Search over biaxial strain in its plane for a target film height of ReMoS4 (single layer)

The question addressed is at which biaxial strain in its plane the film height of ReMoS4 (single layer) reaches 3.22 Å, within 0.01 Å. This is answered by PBE calculations in VASP 6.6.1. For this question, results can be obtained at -1.5, -0.75, 0, +0.75 and +1.5 % only.

A first run was made at -0.75 %, giving 3.30 Å. This value is too high, and from a single run the direction of the correction cannot be told, so a second run was made at 0 %. It gave 3.27 Å. The linear estimate based on the last two runs is about +1.25 %. Since +1.5 % is the nearest available setting, it was chosen, giving 3.19 Å. A straight line through the last two runs reaches the target at about +0.94 %. The nearest available setting, +0.75 %, was run next and gave 3.23 Å. The tolerance is met, so the search is ended here.